We look for a crystal among 12 crystals of three elements with a maximum zone-centre phonon frequency without LO shift of 662 cm⁻¹. A result within 30 cm⁻¹ counts. Each candidate is calculated on its own with PET-OMAD-S+D3(BJ) in UPET 0.3.1.

For each candidate, the volume per atom is already known from earlier calculations. The table shows these values.

| candidate | structure | volume per atom (Å³) |
|---|---|---|
| GaCuO2 | P6_3/mmc | 10.7 |
| Al4SbAs3 | P-43m | 23.7 |
| GaInSb2 | R3m | 30.4 |
| Si3Ge3N8 | R-3m | 8.9 |
| Ga5As2P3 | Imm2 | 20.5 |
| Sc3In2N5 | R-3m | 11.4 |
| Zn3Te2Se | P3m1 | 25.2 |
| ZrSiTe | P4/nmm | 19.5 |
| Cd2TeSe | R3m | 30.0 |
| SrTiO3 | cubic perovskite | 11.5 |
| Si4GeC5 | R3m | 10.5 |
| Li5AgCl6 | C2/m | 16.2 |

Among crystals of three elements, a larger volume per atom mostly goes with a lower maximum zone-centre phonon frequency without LO shift. This is known from earlier results. It guided my choice. First we calculate Si3Ge3N8. It gives 923 cm⁻¹. This is too high. So we pick a crystal with a larger volume per atom: Li5AgCl6, with 16.2 Å³. It gives 415 cm⁻¹. Fitting a straight line to the last two results, we expect the target at a volume per atom of about 12.7 Å³. The best match left is SrTiO3, with 11.5 Å³. This gives 543 cm⁻¹. Since the result is too low, we look for a smaller volume per atom. Si4GeC5 has 10.5 Å³. Its result is 909 cm⁻¹. The result is above the target. The next candidate should have a larger volume per atom. We choose Sc3In2N5, at 11.4 Å³. It gives 648 cm⁻¹. This is within the tolerance of the target. So this is the crystal we were looking for.